We have 11 crystals that contain indium and want one with a shear modulus of 50 GPa, allowing 3 GPa. Calculations with LDA in VASP 6.6.1 are made for one candidate at a time. We start from values of formation energy that were already calculated for every candidate:

| candidate | structure | formation energy (eV/atom) |
|---|---|---|
| YScIn2N4 | P2/m | -1.0884 |
| AlGaIn2Sb4 | Pmm2 | -0.0938 |
| YSc2InN4 | Pmm2 | -1.6364 |
| ScInCu2O4 | P2/m | -2.0126 |
| Y3InN4 | R-3m | -1.5893 |
| NaInO | P4/mmm | -1.1315 |
| AgInTe2 | I-42d | -0.2079 |
| ScInSi2O7 | C2 | -3.0937 |
| Al2Ga2InAs5 | Imm2 | -0.3417 |
| MgZrInIr | F-43m | -0.5475 |
| AlGaIn2Sb4 | P-4m2 | -0.0940 |

A useful guide comes from earlier results for crystals that contain indium. Those with a higher formation energy mostly have a lower shear modulus, so we pick candidates with this in mind.

Our first candidate, AlGaIn2Sb4 (Pmm2), has a shear modulus of 26 GPa. Since we are below the target, we choose a crystal with a lower formation energy. MgZrInIr, at -0.5475 eV/atom, gives 55 GPa. The last two results, joined by a straight line, reach the target at a formation energy of roughly -0.4693 eV/atom. Al2Ga2InAs5, with -0.3417 eV/atom, is the nearest candidate left, and its result is 39 GPa. After three runs, the search ends without a match. Taken together, the results so far and the rule that guided the search place the wanted crystal at a formation energy between -0.5475 eV/atom and -0.3417 eV/atom, yet none of the untried candidates falls in that range. The closest result was that of MgZrInIr, at 55 GPa.